Goal: which of 16 crystals of the WC type has a density of 10.50 g/cm³, within 0.50 g/cm³? Density calculated one candidate at a time, with PBE in the unnamed code.

Each candidate's mean atomic mass is already available. Here it is.

| candidate | mean atomic mass (u) |
|---|---|
| KAg | 73 |
| MoF | 57 |
| WTe | 156 |
| HgS | 116 |
| KRu | 70 |
| CsC | 72 |
| MgO | 20 |
| PtGe | 134 |
| CoSi | 44 |
| ZnHg | 133 |
| HgOs | 195 |
| MgS | 28 |
| MgSe | 52 |
| FePt | 125 |
| CuMo | 80 |
| AlRu | 64 |

For crystals of the WC type, a higher mean atomic mass mostly goes with a higher density. That is from earlier results. We use it to pick the next candidate.

Started with HgOs. Got 18.90 g/cm³.

Over target, so lower mean atomic mass next. Candidate HgS, mean atomic mass 116 u. Result: 8.65 g/cm³.

From the last two results, a straight line points to a mean atomic mass of about 130 u. Ran ZnHg (133 u): 10.49 g/cm³.

This is the crystal we were looking for. The search ends.